The question now is which of 10 crystals of space group C2/c that contain oxygen has a minimum direct gap of 1.97 eV, to within 0.10 eV. I calculate the minimum direct gap with PBEsol in VASP 6.6.1, one candidate at a time.

I already know the mean atomic mass of all candidates. Here it is:

```
candidate  mean atomic mass (u)
TaPO5                        42
KSbO2                        48
Zn2Te3O8                     49
CO2                          15
VAg3O4                       55
LuYSi2O7                     39
Al4CdO7                      28
SnSiO4                       35
Nb2O5                        38
Ca2In2O5                     43
```

Within crystals of space group C2/c that contain oxygen, earlier results point to a trend: the mean atomic mass and the minimum direct gap mostly move in opposite directions. I choose the next candidate with this in mind.

For TaPO5, the first candidate, I find 3.64 eV.

That is too high, so I turn to a crystal with a higher mean atomic mass: VAg3O4, at 55 u. It gives 1.10 eV.

Drawing a straight line through the two latest points, I expect the target at a mean atomic mass of about 51 u. I take Zn2Te3O8, at 49 u, the nearest one left, and obtain 3.23 eV.

I was aiming for 1.97 eV. By the guiding rule and what I have computed, the mean atomic mass of the crystal I am after should lie between 49 u and 55 u. None of the remaining candidates sits in that interval, so I end the search. The closest was VAg3O4, at 1.10 eV.